Among 11 crystals that contain oxygen, the goal is a density of 5.664 g/cm³, within 0.200 g/cm³. Candidates are calculated individually with LDA using GPAW 26.7.0. The mean atomic mass is already known for every candidate, as listed below.

| candidate | structure | mean atomic mass (u) |
|---|---|---|
| Sr2ZnWO6 | I4/m | 52.0 |
| ZrSiO4 | Amm2 | 30.6 |
| YTaSi2O8 | I-4m2 | 37.8 |
| CsRbW4O12 | F-43m | 63.7 |
| Ca2GeO4 | I4/mmm | 31.0 |
| TaAlSi2O8 | I-4m2 | 32.7 |
| LaY5Nb2O14 | C2/m | 45.1 |
| CaTiO3 | cubic perovskite | 27.2 |
| Hf3TiO8 | P-43m | 59.3 |
| La3Y3Nb2O14 | C2 | 49.7 |
| PbTiO3 | Amm2 | 60.6 |

For crystals that contain oxygen, earlier results show that those with a higher mean atomic mass mostly have a higher density. That helps decide which candidate to try next.

For the first calculation I took ZrSiO4. The result is 2.227 g/cm³. This is too low. Going to a higher mean atomic mass leads to La3Y3Nb2O14, at 49.7 u, which gives 6.228 g/cm³. From a straight line through the two most recent results, the target should sit at a mean atomic mass of about 47.0 u. The best match left is LaY5Nb2O14 at 45.1 u, giving 5.934 g/cm³. A linear estimate based on the last two results points to a mean atomic mass of around 40.9 u. I took YTaSi2O8, whose mean atomic mass of 37.8 u is closest, and got 5.848 g/cm³. With this result the crystal counts as a match for 5.664 g/cm³, and no further candidates need to be checked.